### Tuning the density of ZrN (rock salt) by strain along [110] under uniaxial stress

To pin down the strain along [110] under uniaxial stress at which ZrN (rock salt) had a density of 7.451 g/cm³, within 0.005 g/cm³, a series of PET-OMAD-S runs was made in UPET 0.3.1. Only a fixed set of settings was available for the simulations: -1, 0, +1 and +2 %.

The first run, at 0 %, gave 7.418 g/cm³.

With the current value too low, the search drew on a basic fact: stretching a crystal usually lowers its density. Following it, the next run was made at −1 % and gave 7.448 g/cm³. With that, the target of 7.451 g/cm³ was met, and the search stopped.